### Finding the share of Sb replaced by Bi that gives V3Sb2 (R-3m) a chosen formation energy

For V3Sb2 (R-3m), the aim is a formation energy of 0.12 eV/atom, within 0.02 eV/atom. The share of Sb replaced by Bi is varied, and each setting is calculated with r2SCAN in VASP 6.6.1. No settings other than 0, 25, 50, 75 and 100 % can be run.

Starting at 50 %, the calculation returns −0.02 eV/atom. The target lies above this value. A second run at 100 % is needed to see which way the value moves. It returns 0.12 eV/atom. This lies within the tolerance of the target, and the search ends.